### Search among crystals that contain hafnium for a specified value of the Young's modulus

Which of 13 crystals that contain hafnium has a Young's modulus of 111 GPa, to within 10 GPa, is determined by calculating one candidate after another with SevenNet-l3i5 in SevenNet.

Values of volume per atom from earlier calculations are given below for all candidates.

| candidate | volume per atom (Å³) |
|---|---|
| HfVCN (P4/mmm) | 10.853 |
| ZrHfMn2Si2 (P-62m) | 15.251 |
| HfTi2Pb3O9 (Pmm2) | 13.928 |
| ZrHfN2 (P4/mmm) | 11.959 |
| Zr2Hf3C5 (Immm) | 12.824 |
| HfSi2SnO8 (P-1) | 10.151 |
| HfMoN2 (C2/m) | 11.159 |
| HfTiNb2C4 (C2/m) | 11.425 |
| ZrHfCrN3 (P3m1) | 10.822 |
| HfTi2SiO8 (P2/m) | 10.498 |
| Zr2Hf2TiS10 (R-3m) | 18.780 |
| Zr3HfO8 (C222) | 14.691 |
| Hf2SiGeO8 (C222) | 12.043 |

The choice of the next candidate was guided by earlier results for crystals that contain hafnium, according to which the Young's modulus mostly falls as the volume per atom rises. The calculation for ZrHfCrN3, chosen as the first candidate, gives 165 GPa. A crystal with a larger volume per atom is required because the result lies above the target. ZrHfN2, with a volume per atom of 11.959 Å³, is calculated next and gives 313 GPa. For ZrHfN2, the deviation from the target increased rather than decreased, indicating that the volume per atom does not fully account for the result. The search proceeds nonetheless. As the value exceeds the target, a candidate with a larger volume per atom is chosen, namely ZrHfMn2Si2 (15.251 Å³), which yields 138 GPa. This result is too high, so a crystal with a larger volume per atom is taken next: Zr2Hf2TiS10, with a volume per atom of 18.780 Å³. It gives 115 GPa. This crystal is thus the one sought, and no further candidates were calculated. In total, four runs were made.